# Finding the biaxial strain in the (0001) plane that gives ZnSnN2 (R3m) the wanted density

This search looks for the biaxial strain in the (0001) plane that brings the density of ZnSnN2 (R3m) to 6.585 g/cm³, within 0.020 g/cm³, using r2SCAN in VASP 6.6.1. Calculations are available at -2, -1, 0, +1 and +2 % and at no other settings.

Run one is at 0 % and gives 6.459 g/cm³. Next run: -1 %, chosen because the value is too low and stretching a crystal usually lowers its density. It gives 6.549 g/cm³. Right direction, but too short a step. Going further, to -2 %, gives 6.641 g/cm³. No setting meets the target of 6.585 g/cm³. The results of -2 % and -1 %, neighbouring settings, lie on either side of it, but neither is within the tolerance. Closest is -1 %, with 6.549 g/cm³. A straight line between the two results reaches 6.585 g/cm³ at about -1.4 %.

Runs described so far, listed in the order made:

```
strain (%)  density (g/cm³)
0                     6.459
-1                    6.549
-2                    6.641
```